This search looked for the biaxial strain in the (001) plane that brought the minimum direct gap of WMoO6 (Cmcm) to 0.409 eV, with a tolerance of 0.008 eV, using PBEsol in GPAW. Only the settings -4.5, -3, -1.5 and 0 % were available for the runs.

The search began at -3 %, which gave 0.383 eV.

The result was too low. With only one point, the direction was unknown, so -4.5 % was tried next, and it gave 0.424 eV.

No setting satisfied the tolerance. The results for the neighbouring settings -4.5 % and -3 % enclosed the target of 0.409 eV, and the closer one was for -4.5 %, at 0.424 eV. A straight line through both results crossed the target at about -4.0 %.